The aim is to find the strain along [0001] under uniaxial stress at which the minimum direct gap of ZnS (wurtzite) reaches 2.061 eV, within 0.008 eV. This is determined by calculations with PBEsol in VASP. Runs are restricted to the settings 0, +0.75, +1.5 and +2.25 %.

The first run, at 0 %, gives 2.155 eV. At the limit of the range the value obtained was higher than required. The search therefore moves inward to +0.75 %, for which the calculation gives 2.107 eV. The straight line through the two most recent points crosses the target at about +1.47 %. A run at +1.5 %, the nearest available setting, gives 2.057 eV. This satisfies the tolerance. In total the search comprised three runs.